A density of 7.24 g/cm³, within 0.10 g/cm³, is wanted from one of 13 crystals that contain zinc. Calculations with r2SCAN in the unnamed code test the candidates one after another. The table gives the known mean atomic mass of each candidate.

```
candidate	structure	mean atomic mass (u)
ZnCd3Hg2Te6	P3m1	130.78
K2ZnCdAs2	P-6m2	67.64
HfVZn6	P4/mmm	77.71
Ca2ZnN2	I4/mmm	34.71
ZnHgTeS	R3m	106.41
Zn2Sn5O7	C2/m	59.74
ZrZnAgC2	I-4m2	57.70
MgZn3F8	Immm	31.04
MgZn3S4	P-43m	43.59
ZnPb2Te2Se	I4/mmm	135.66
ZnGaIn3CdO8	R3m	51.43
MgZn4SeS4	R3m	49.30
ZnCdTe2	Cm	108.25
```

Earlier results on crystals that contain zinc show mean atomic mass and density rising together in most cases. So a higher mean atomic mass points to a higher density. MgZn4SeS4 is tried first. Its density is 3.94 g/cm³. That is too low. So we take a crystal with a higher mean atomic mass: ZnCd3Hg2Te6, at 130.78 u. It gives 6.34 g/cm³. Since the value is too low, the next candidate has a higher mean atomic mass. That is ZnPb2Te2Se, with 135.66 u. Its result is 7.20 g/cm³. This is the crystal we looked for.